### Exercise: setting the density of Si11Sn (R3) by changing the biaxial strain in the (0001) plane

We want to know at which biaxial strain in the (0001) plane the density of Si11Sn (R3) comes to 2.671 g/cm³, allowing 0.010 g/cm³ either way. SevenNet-l3i5 calculations in SevenNet 0.13.0 will tell us. The settings you can choose from are 0, +1.5, +3 and +4.5 %, and nothing in between can be run.

Starting at +1.5 %, we obtain 2.699 g/cm³. So far the value is too high. Since stretching a crystal usually lowers its density, the next run uses +3 %, which gives 2.640 g/cm³. So +1.5 % and +3 % bracket the target of 2.671 g/cm³, yet neither result is close enough. The nearer one is +1.5 %, giving 2.699 g/cm³. If we draw a straight line between the two results, it reaches the target at roughly +2.2 %.